We search among 8 crystals of space group P3m1 that contain selenium for one with an elastic constant C33 of 99 GPa. A difference of 1 GPa is allowed. Each candidate is calculated in turn with PBE in GPAW.

The formation energy of every candidate is known from earlier calculations. Here they are.

| candidate | formation energy (eV/atom) |
|---|---|
| Zn2SeS | -0.754 |
| Li3LaSeC | -0.578 |
| Zn3TeSeS | -0.615 |
| MgHg2Te2Se | -0.455 |
| Zn2HgTeSe2 | -0.467 |
| ZnHgSe2 | -0.447 |
| Cd2HgSeS2 | -0.493 |
| Zn4Te2SeS | -0.560 |

The formation energy helps us here. In earlier results for crystals of space group P3m1 that contain selenium, crystals with a higher formation energy mostly had a lower elastic constant C33. We start with Zn2SeS. The result is 123 GPa. The value is above the target. Next comes Li3LaSeC, whose formation energy is higher at -0.578 eV/atom. The result is 114 GPa. Too high. We need a higher formation energy, so we take Cd2HgSeS2 (-0.493 eV/atom). It gives 82 GPa. Linear estimate puts the formation energy at about -0.538 eV/atom, so Zn4Te2SeS (-0.560 eV/atom) is next. It gives 104 GPa. After four runs, the search stops. The results and the search rule point to a formation energy between -0.560 eV/atom and -0.493 eV/atom. None of the remaining candidates lies there. The nearest value came from Zn4Te2SeS: 104 GPa.